Which biaxial strain in the (100) plane gives HfO2 (P4_2/nmc) a density of 10.779 g/cm³, within 0.030 g/cm³, is determined here by calculations with revTPSS in VASP. Runs could be performed at -2.4, -1.2, 0, +1.2 and +2.4 % and at no other settings.

Starting at 0 %, the value obtained is 10.610 g/cm³.
The value so far was too low. Since stretching a crystal usually lowers its density, the next run moved to -2.4 %, which gave 10.920 g/cm³.
On a straight line through the two latest results, the target falls at about -1.3 %, and the run at -1.2 %, the nearest available setting, gives 10.763 g/cm³.
That result is within the tolerance, and no further runs were needed.